We look for the pressure that brings the extinction coefficient at 193 nm of TiIr (CsCl type) to 2.62, with a tolerance of 0.02. The calculations use r2SCAN+rVV10 as implemented in VASP 6.6.1. We can run calculations at 0, 4, 8 and 12 GPa, and at no other settings.

A first calculation at 0 GPa yields 2.55. With the first run already at an end of the range and its value too low, there was just one direction left to go. Moving that way to 8 GPa gave 2.81.

A linear estimate from the last two results puts the target near 2.2 GPa. We therefore run at 4 GPa, the closest available setting, and obtain 2.66. Settings 0 GPa and 4 GPa are neighbours, and the target of 2.62 lies between their results. Both are outside the tolerance, so the search ends here without success. Of the two, 4 GPa is closer, at 2.66. Joining the two results with a straight line suggests the target would be reached at about 2.5 GPa.